At which share of In replaced by Al does the lattice parameter c of InCuO2 (R-3m) reach 17.049 Å, within 0.030 Å? Calculations with MACE-MPA-0 in MACE 0.3.16 answer this. The choice of setting is restricted to 0, 33.3, 66.7 and 100 %.

At 66.7 %, the first result is 17.200 Å.

The result exceeds the target, and one run cannot show the way, so a run at 100 % follows. It yields 17.031 Å.

The target 17.049 Å is met within the tolerance, which ends the search after two runs.

Interpolation between the runs puts exactly 17.049 Å at about 96.5 %.